## Searching crystals that contain gallium for a target Debye temperature

Among 13 crystals that contain gallium, which one has a Debye temperature of 227.1 K, within 5.0 K? We calculate the Debye temperature one candidate at a time with LDA in CP2K. For every candidate the mean atomic mass is already known, and here it is:

| candidate | structure | mean atomic mass (u) |
|---|---|---|
| Ga4SbAs3 | P-43m | 78.18 |
| GaIn3As4 | P-43m | 89.23 |
| Ga4Sb3P | P-43m | 84.39 |
| Al2Ga2SbAs3 | Cmm2 | 67.49 |
| AlGa4Sb5 | Imm2 | 91.47 |
| GaIn2Sb3 | P3m1 | 110.77 |
| GaInP2 | P3m1 | 61.62 |
| GaTe | rock salt | 98.66 |
| GaInAsN | Cm | 68.37 |
| Al3GaSb2As2 | Pm | 68.00 |
| AlGaIn2Sb3As | Amm2 | 95.82 |
| Ga2SbAs | P-4m2 | 84.03 |
| LaAlGa | P-6m2 | 78.54 |

For crystals that contain gallium, earlier results show that the mean atomic mass and the Debye temperature mostly move in opposite directions, with a higher mean atomic mass going along with a lower Debye temperature, and that guides the search.

Beginning with GaInAsN, we get a Debye temperature of 278.4 K. The value lies above the target. A crystal with a higher mean atomic mass should help, so Ga4Sb3P (84.39 u) is next, giving 292.7 K. The rule of thumb let us down with Ga4Sb3P, whose result moved away from the target. The mean atomic mass is only part of the picture, and we continue. We're above the target, so we pick GaTe, whose mean atomic mass of 98.66 u is higher. That gives 226.1 K. With that result, close to 227.1 K, this crystal is the one the search was looking for.